Of 10 crystals of four elements, we looked for one with a Debye temperature of 304 K to within 10 K, calculating the Debye temperature with HSE06 in the unnamed plane-wave code for one candidate at a time. Earlier calculations had given the volume per atom for every candidate, as listed below.

| candidate | structure | volume per atom (Å³) |
|---|---|---|
| Ga2CuPS2 | I-4m2 | 19.462 |
| MgSiSbAs | I2_12_12_1 | 26.550 |
| Ba2TaGaO6 | Fm-3m | 13.034 |
| Ca2AuBrO2 | R-3m | 19.997 |
| Al4Co2CuRu | I4/mmm | 12.117 |
| ZnSiSbAs | I2_12_12_1 | 24.549 |
| Al3CuP2Se2 | P-4m2 | 21.197 |
| ZrTi3Ni4Ge4 | P-43m | 15.185 |
| Sr4MnCuO6 | C2/m | 15.034 |
| SiGe4SnN8 | Pm | 12.578 |

Earlier results for crystals of four elements showed that those with a larger volume per atom mostly had a lower Debye temperature, and this guided the choice.

1. The Debye temperature of Al4Co2CuRu, the first candidate, was 610 K.
2. The value exceeded the target, so we moved to a larger volume per atom and took ZnSiSbAs (24.549 Å³), which gave 323 K.
3. A straight line through the last two results put the target at a volume per atom of about 25.372 Å³. Of those left, MgSiSbAs came nearest, at 26.550 Å³, and gave 293 K.

The results from three runs and the search rule narrowed the volume per atom of the wanted crystal to between 24.549 Å³ and 26.550 Å³. No untried candidate fell inside those bounds, so the search ended without a find. The closest value obtained was 293 K, for MgSiSbAs.